**Setting the Poisson's ratio of V2Te3 (R-3) through the choice of share of V replaced by Cr**

Question: at which share of V replaced by Cr does the Poisson's ratio of V2Te3 (R-3) reach 0.329, within 0.007? We answer it with calculations using PET-OMat-S in UPET. The available settings are 25, 50, 75 and 100 %. There are no runs at any other setting.

First run, at 75 %: 0.211. That is too low, and one run does not tell us which way to go. So a second run at 100 %: it gives 0.188.

Wrong direction. We go to 50 %, on the other side, and get 0.292. A straight line through the last two runs reaches the target at about 32 %. The nearest available setting is 25 %, which gives 0.331. That meets the target of 0.329 within the tolerance, which ends the search.